Goal: the pressure that brings the volume per atom of HfWMo2N4 (P2/m) to 10.42 Å³, within 0.01 Å³. Each run is a calculation with PBE in VASP 6.6.1. The setup allows runs at 0, 2, 4, 6 and 8 GPa, with no settings in between or beyond these.

At 0 GPa the result is 10.55 Å³. The value so far is too high. Since pressure lowers the volume per atom, the next run moves to 4 GPa, which gives 10.42 Å³. The target of 10.42 Å³ is now met within the tolerance, so the search ends after two runs.